## Search among crystals of four elements for a target effective electron mass

Target: an effective electron mass of 0.815 mₑ, within 0.030 mₑ. Candidates: 13 crystals of four elements. Method: PBEsol in GPAW, one candidate per run.

Values of minimum direct gap for each candidate, from earlier calculations, are listed below.

```json
[
  {"candidate": "Ca2TiSnO6", "structure": "Amm2", "minimum direct gap (eV)": 3.586},
  {"candidate": "Zn2BeHg3S6", "structure": "Cm", "minimum direct gap (eV)": 0.535},
  {"candidate": "Zr2HfSnO8", "structure": "I-42m", "minimum direct gap (eV)": 3.743},
  {"candidate": "ZrHf2SiO8", "structure": "I-4m2", "minimum direct gap (eV)": 4.227},
  {"candidate": "Al6Sb3AsP2", "structure": "Cm", "minimum direct gap (eV)": 0.398},
  {"candidate": "Zn2Cd2Se3S", "structure": "Pm", "minimum direct gap (eV)": 0.878},
  {"candidate": "KAl2TlH8", "structure": "Cmmm", "minimum direct gap (eV)": 2.310},
  {"candidate": "La2YScO6", "structure": "P4/mmm", "minimum direct gap (eV)": 1.844},
  {"candidate": "AlIn2As2P", "structure": "P3m1", "minimum direct gap (eV)": 0.487},
  {"candidate": "Sc2BeP2Se", "structure": "P-6m2", "minimum direct gap (eV)": 1.174},
  {"candidate": "Cs2Ni3P2I2", "structure": "Fmm2", "minimum direct gap (eV)": 1.370},
  {"candidate": "Zr2HfSiO8", "structure": "C222", "minimum direct gap (eV)": 3.424},
  {"candidate": "Cs2LiInBr6", "structure": "P4/mmm", "minimum direct gap (eV)": 0.617}
]
```

Earlier results show that effective electron masses of crystals of four elements mostly rise with their minimum direct gaps. The choice of candidates follows this. The first candidate is Ca2TiSnO6. Its effective electron mass comes out as 1.377 mₑ. Since the value is above the target, Cs2Ni3P2I2 is chosen next for its smaller minimum direct gap of 1.370 eV. It yields 0.765 mₑ. A linear estimate from the last two results gives a minimum direct gap of roughly 1.551 eV. The closest remaining candidate is La2YScO6 (1.844 eV), with a result of 0.797 mₑ. The crystal therefore matches the target, and no further candidates are needed.